### Finding a crystal with a chosen change in volume per atom among gallium-doped crystals that contain oxygen

The task is to find, among 10 gallium-doped crystals that contain oxygen, a crystal with a change in volume per atom of 0.838 %, to within 0.100 %. Each candidate is calculated separately with SevenNet-0+D3(BJ) in SevenNet. The distance to the site's neighbours of each candidate has been calculated before. These results are collected below.

| candidate | crystal structure | defect | mean distance to neighbours (Å) |
|---|---|---|---|
| LaSc2AlO6 | R3 | Ga-doped, cell of 40 atoms | 2.0532 |
| MgZn5O6 | P3m1 | Ga-doped, cell of 36 atoms | 1.8981 |
| CdSbO3 | R3 | Ga-doped, cell of 40 atoms | 2.0899 |
| Na7Al3O8 | P-1 | Ga-doped, cell of 36 atoms | 1.8717 |
| ScNbSi2O8 | I-4m2 | Ga-doped, cell of 36 atoms | 1.8077 |
| HfGeSn2O8 | Cmm2 | Ga-doped, cell of 24 atoms | 2.0182 |
| NaYC2O6 | C2 | Ga-doped, cell of 30 atoms | 1.7765 |
| MgZnSi2O6 | R3 | Ga-doped, cell of 40 atoms | 1.9248 |
| MgZn2Cd2O5 | R3m | Ga-doped, cell of 30 atoms | 1.8842 |
| SnO2 | Cmmm | Ga-doped, −2.4% biaxial strain in the (110) plane, cell of 24 atoms | 1.9974 |

Earlier results for gallium-doped crystals that contain oxygen show that those with a larger distance to the site's neighbours mostly have a smaller change in volume per atom. We use this to guide the choice.

1. The search opens with Ga-doped HfGeSn2O8, whose change in volume per atom turns out to be -1.382 %.
2. The value is below the target. We therefore choose Ga-doped MgZnSi2O6, which has a smaller distance to the site's neighbours of 1.9248 Å, and obtain -0.105 %.
3. Following the straight line through the last two results leads to a distance to the site's neighbours near 1.8558 Å. The best match left is Ga-doped Na7Al3O8, at 1.8717 Å. Its value is 0.859 %.

The result lies within the tolerance, so we have found the crystal we wanted after three runs.